This search looks for the strain along [100] under uniaxial stress at which the band gap of SiO2 (rutile) equals 5.44 eV, to within 0.01 eV. All runs are done with PBEsol in Quantum ESPRESSO 7.5. Only -1, 0, +1 and +2 % are possible as settings for the runs.

The search starts at 0 %. The result is 5.48 eV. The value lies above the target. Since the direction is not yet known, a second run follows at +2 %. It gives 5.40 eV. A linear estimate from the last two runs points to about +1.0 %. The closest setting on offer is +1 %. It gives 5.44 eV. This result is close enough to the target, so no further run is needed.